Searching crystals of space group Cm for the desired band gap

The aim here is to find which of 10 crystals of space group Cm has a band gap of 3.12 eV within 0.10 eV, calculating the band gap with HSE06@PBE in GPAW 26.7.0 for one candidate at a time. The calculations start from structures that had already been relaxed with r2SCAN. The mean atomic mass, already known for each candidate, is listed in the following table.

```
candidate    mean atomic mass (u)
Al2In3As3P2                 68.51
Ge2Sb2Te4Se                108.68
Cd2Bi2S4IBr                 97.78
Si7Sn                       39.41
ZrSi2SnSO7                  34.18
Al5InP6                     36.30
ZnCdHgS3                    79.09
MgZnCd2Te4                 103.11
Zn5CdO6                     44.61
AlGa3B2N6                   28.48
```

The choice of candidates was guided by a trend seen earlier for crystals of space group Cm: where the mean atomic mass is higher, the band gap is mostly smaller. Si7Sn is taken first, and its band gap comes to 0.67 eV. To raise the value, the search moves to a lower mean atomic mass and takes AlGa3B2N6 (28.48 u), which gives 4.12 eV. From a straight line through the last two results, the target should lie at a mean atomic mass of about 31.65 u. Among the remaining crystals, ZrSi2SnSO7, at 34.18 u, is closest and gives 3.13 eV. This is the crystal that was sought, and the search ends here.